At which strain along [1-100] under uniaxial stress does the transverse strain of LuAl3O6 (R3) come to −0.48 %, within 0.05 %? The question is addressed by calculations with PBE, carried out in the unnamed code. Runs can be carried out at -1.6, -0.8, +0.8 and +1.6 %, and at no other settings.

Starting at −0.8 %, the calculation returns 0.24 %. As the result is too high and a crystal that is stretched in one direction usually shrinks across it, the search moves to +0.8 %. That run gives −0.23 %.

Drawing a straight line through the two most recent results puts the target near +1.65 %. The closest setting that can be used, +1.6 %, yields −0.46 %. With this value inside the tolerance, no further runs are needed.